### Finding a crystal with the wanted minimum direct gap among crystals that contain oxygen

This search covers 13 crystals that contain oxygen. The goal is a minimum direct gap of 2.085 eV within 0.200 eV, and we calculate candidates one at a time using PBE+D3 in CP2K 2026.2. The crystal structures used here had been relaxed beforehand with PBE.

We already have the mean atomic mass for all candidates, as listed below.

| candidate | structure | mean atomic mass (u) |
|---|---|---|
| Rb6AlGaO6 | Cm | 50.39 |
| Sr2AlSbO6 | Fm-3m | 42.00 |
| SnO2 | P6_222 | 50.24 |
| Li16Sb2N8O | R-3 | 17.87 |
| LuAl3O6 | R3 | 35.19 |
| Al3GaO6 | R3 | 24.67 |
| CdSnO3 | Pnma | 55.82 |
| CsInSO | Pmm2 | 73.95 |
| SiO2 | P3_121 | 20.03 |
| KLiH2O2 | Pm | 13.34 |
| LiZnP2HO7 | P-1 | 20.61 |
| Na2BiSbO4 | C2 | 55.09 |
| AlInO3 | R-3c | 37.96 |

Past results for crystals that contain oxygen point the way: a higher mean atomic mass has mostly come with a smaller minimum direct gap, and the choice follows from that.

We start with Al3GaO6, which gives a minimum direct gap of 4.566 eV. Being too high, this points towards a higher mean atomic mass. The candidate SnO2, with a mean atomic mass of 50.24 u, gives 1.872 eV. Too low a value calls for a lower mean atomic mass. The candidate Sr2AlSbO6, with 42.00 u, is calculated next and gives 1.610 eV. With Sr2AlSbO6, the result went the wrong way despite the rule of thumb. The mean atomic mass is not the whole story, but we continue. Being below the target, this calls for a lower mean atomic mass. The next candidate is therefore AlInO3, whose mean atomic mass of 37.96 u leads to 2.032 eV. This crystal meets the requirement, which finishes the search after four runs.